The question is at which pressure the density of HfN (rock salt) comes to 13.864 g/cm³ to within 0.010 g/cm³. It is answered by calculations with MACE-MPA-0 in MACE. Calculations can be carried out at the following settings only: 0, 1.5, 3 and 6 GPa.

Starting at 1.5 GPa, the calculation yields 13.793 g/cm³. The current result is too low. It is known that pressure raises the density, so the search moves to 3 GPa, where the value is 13.864 g/cm³. This meets the target of 13.864 g/cm³ within the tolerance, and the search stops here.